Using PET-OMAD-S in UPET 0.3.1, the lattice parameter c is calculated for candidates from a set of 10 crystals of the WC type, one after another, until one reaches 3.45 Å within 0.04 Å.

Each candidate's mean atomic mass is known beforehand and appears in the following table.

```
candidate  mean atomic mass (u)
PdIr                        149
RuRe                        144
HfSe                        129
ZrSe                         85
IrRu                        147
TaN                          97
TiSe                         63
CdPt                        154
LiPd                         57
CuPt                        129
```

For crystals of the WC type, earlier results show a general trend: where the mean atomic mass is higher, the lattice parameter c is mostly larger. This trend guides the choice.

For the first candidate, PdIr, the calculated lattice parameter c is 4.46 Å. This is too high, so the next candidate should have a lower mean atomic mass: ZrSe, with 85 u. It gives 3.61 Å. A linear estimate from the last two results suggests a mean atomic mass of roughly 73 u. The closest remaining candidate is TiSe (63 u), which yields 3.36 Å. The search ended without a match. Judging from the results so far and the rule that guided the search, the sought crystal should have a mean atomic mass between 63 u and 85 u, but none of the untried candidates falls in that range. The closest result, 3.36 Å, belonged to TiSe.